## ZrTiSi2 (P2_1/m): setting the density with the biaxial strain in the (001) plane

We want to find the biaxial strain in the (001) plane at which ZrTiSi2 (P2_1/m) has a density of 4.917 g/cm³, give or take 0.009 g/cm³. To find it, we run PBE calculations in VASP 6.6.1. The available settings are limited to -0.8, 0, +0.8 and +1.6 %.

At 0 %, the first calculation yields 4.935 g/cm³.
Our current value is too high, and stretching a crystal usually lowers its density. The search therefore moves to +0.8 %, which gives 4.889 g/cm³.
Neither 0 % nor +0.8 %, which are neighbours among the settings, gives a result within the tolerance, although the target of 4.917 g/cm³ lies between their results. The closest is 0 %, with 4.935 g/cm³. A straight line between the two points reaches the target at about +0.31 %.